Screening crystals that contain bismuth for a target formation energy

Among 8 crystals that contain bismuth, which one has a formation energy of −0.268 eV/atom? The tolerance is 0.060 eV/atom. Candidates are calculated one after another with r2SCAN+rVV10 in the unnamed plane-wave code.

Earlier calculations give the volume per atom for every candidate. The following table lists them.

| candidate | structure | volume per atom (Å³) |
|---|---|---|
| NbPb2BiO6 | Pmm2 | 16.5 |
| Ca2TaBiO6 | P4/mmm | 14.7 |
| NbSn2BiO6 | Amm2 | 16.2 |
| LaNiBi | half-Heusler | 24.7 |
| Bi2Sb2Te3S3 | Pm | 29.8 |
| Sc3BiTe2Se4 | Cm | 27.3 |
| GeBi2Te4 | R3m | 32.6 |
| Ge2BiSbS5 | R3m | 23.4 |

Within crystals that contain bismuth, the volumes per atom and formation energies from earlier results mostly rise together. A larger volume per atom thus points to a higher formation energy. This guides which candidate is tried next. We start with Ca2TaBiO6. The calculation gives −2.373 eV/atom. The value is below the target. The next candidate needs a larger volume per atom. GeBi2Te4 has 32.6 Å³ and gives −0.183 eV/atom. The target is estimated at a volume per atom of about 31.9 Å³ by a straight line through the last two points, and Bi2Sb2Te3S3, with 29.8 Å³, is the closest remaining choice. It gives −0.257 eV/atom. This crystal meets the requirement. The search ends after three runs.